We search 12 films that contain oxygen for one with an ionisation energy of 5.082 eV, within 0.200 eV, and calculate each candidate in turn with r2SCAN in the unnamed code. The table below lists the band gap of each candidate from earlier calculations.

```json
[
  {"candidate": "ScIn2Cu3O6(010)", "crystal structure": "C2/m", "film": "9.8 Å", "band gap (eV)": 0.86},
  {"candidate": "Sr3SiO(100)", "crystal structure": "Pnma", "film": "3.5 Å", "band gap (eV)": 0.27},
  {"candidate": "SiO2(100)", "crystal structure": "P4_32_12", "film": "7.5 Å", "band gap (eV)": 6.51},
  {"candidate": "SrW2O6(010)", "crystal structure": "C2/m", "film": "13.2 Å", "band gap (eV)": 1.71},
  {"candidate": "Y2ScAlO6(11-20)", "crystal structure": "P-6m2", "film": "5.3 Å", "band gap (eV)": 3.46},
  {"candidate": "LiSiNO(100)", "crystal structure": "Pca2_1", "film": "10.5 Å", "band gap (eV)": 4.14},
  {"candidate": "NbAlO4(010)", "crystal structure": "Pbcn", "film": "11.3 Å", "band gap (eV)": 3.18},
  {"candidate": "MgZnO2(010)", "crystal structure": "C2/m", "film": "6.0 Å", "band gap (eV)": 1.54},
  {"candidate": "BaZrO3(100)", "crystal structure": "I4/mcm", "film": "11.9 Å", "band gap (eV)": 4.04},
  {"candidate": "SiGeO4(100)", "crystal structure": "P2_1", "film": "13.0 Å", "band gap (eV)": 2.03},
  {"candidate": "SrHfO3(001)", "crystal structure": "Pnma", "film": "8.6 Å", "band gap (eV)": 4.08},
  {"candidate": "CO2(100)", "crystal structure": "P4_12_12", "film": "6.0 Å", "band gap (eV)": 5.45}
]
```

The choice of candidates follows earlier results for films that contain oxygen, in which those with a larger band gap mostly show a higher ionisation energy.

First comes SrW2O6(010), with a result of 6.225 eV.

This is too high, so we move to a crystal with a smaller band gap: Sr3SiO(100), with 0.27 eV. It gives 2.511 eV.

Fitting a straight line to the last two results gives about 1.27 eV for the band gap. The closest candidate left is MgZnO2(010) (1.54 eV), which yields 5.056 eV.

This is the crystal we look for, and no further candidates are needed.